Using PET-OMat-S in UPET, we determined the biaxial strain in the (001) plane required for the density of ScInCo6N2 (P4/mmm) to equal 8.20 g/cm³ within 0.01 g/cm³. Runs are available at -3, -2, -1 and 0 % and at no other settings.

At 0 %, the initial run gave a value of 7.92 g/cm³.

The value obtained so far was too low. Since stretching a crystal usually lowers its density, the next run used -2 %, which gave 8.11 g/cm³.

From a linear estimate through the last two runs, the target should be reached at roughly -2.9 %. At -3 %, the closest accessible setting, the value was 8.21 g/cm³.

With this value inside the tolerance, the search was concluded.